Among 9 crystals that contain silicon, a crystal with a band gap of 1.7 eV within 0.1 eV is sought. The band gap is obtained for one candidate after another from MGGAC calculations in VASP 6.6.1. All crystal structures had been relaxed with HSE06 before the present calculations were made. Known values of the mean atomic mass for the candidates are as follows.

| candidate | structure | mean atomic mass (u) |
|---|---|---|
| Zn4SiGeO8 | I-4 | 35.02 |
| Cd4SiGeO8 | P2/m | 48.45 |
| SiGe | zinc blende | 50.36 |
| Zn2SiO4 | I-42d | 31.83 |
| LaYSi2O7 | C2/c | 36.00 |
| MgAg2SiTe4 | I-4 | 97.32 |
| CoAg2SiTe4 | I-4 | 101.64 |
| CdCu2SiTe4 | I-42m | 97.25 |
| ZnAg2SiTe4 | I-4 | 102.45 |

Earlier results for crystals that contain silicon show that those with a higher mean atomic mass mostly have a smaller band gap. This guides the choice of the next candidate.

For SiGe, the first candidate, the calculated band gap is 1.2 eV.

With the result too low, a candidate with a lower mean atomic mass is selected, namely LaYSi2O7 at 36.00 u. It yields 5.5 eV.

Drawing a straight line through the two most recent results gives a mean atomic mass of roughly 48.69 u. Among those left, Cd4SiGeO8 (48.45 u) is nearest and yields 1.7 eV.

The search is therefore complete, with this crystal as the result after three runs.